Biaxial strain in the (0001) plane as a means of setting the density of ZrHfAl4C5 (R3m)

At which biaxial strain in the (0001) plane does the density of ZrHfAl4C5 (R3m) reach 5.71 g/cm³, within 0.02 g/cm³? This was determined by PET-OMat-S calculations in UPET 0.3.1. Results can be obtained at -2.4, -1.2, 0, +1.2 and +2.4 %, but not at intermediate or further settings.

The search begins at 0 %, where the result is 5.50 g/cm³. So far the value is too low. It is known that stretching a crystal usually lowers its density. The search therefore continues with -1.2 %, and the result is 5.60 g/cm³. A straight line through the last two runs reaches the target at about -2.5 %. The nearest available setting, -2.4 %, gives 5.71 g/cm³. This agrees with the target of 5.71 g/cm³ within the tolerance, and the search ends after three runs.